To find the pressure at which FeC5O5 (C2/c) has an effective electron mass of 2.965 mₑ (within 0.020 mₑ), calculations were run with HSE06+D3 using VASP. Calculations exist at 0, 1.5, 3 and 6 GPa. Settings in between were not run.

At 3 GPa, the first calculation gives 3.002 mₑ.

Since the value is too high and the direction is not yet known, a second run is made at 6 GPa. The result is 2.956 mₑ.

This is within the tolerance, so the search ends at 6 GPa with 2.956 mₑ, after two runs in total.